This section determines the biaxial strain in the (001) plane for which SiGe5N8 (Pm) attains a band gap of 2.165 eV, to within 0.020 eV, using PBE calculations in GPAW. For this question, the available settings are 0, +1, +2 and +3 %. Runs at any setting in between cannot be made.

The initial run is made at +2 % and gives 1.857 eV. The value lies below the target. Since one run alone does not indicate the direction to take, a second calculation is done at +1 %, which gives 2.026 eV. A linear estimate from the last two points puts the target at roughly +0.2 %. The next run is therefore made at 0 %, the nearest available setting, and gives 2.156 eV. With 2.156 eV at 0 %, the target of 2.165 eV is met, after three runs in total.

Each of the runs mentioned above is listed in the table that follows, in the order of calculation.

| strain (%) | band gap (eV) |
|---|---|
| 2 | 1.857 |
| 1 | 2.026 |
| 0 | 2.156 |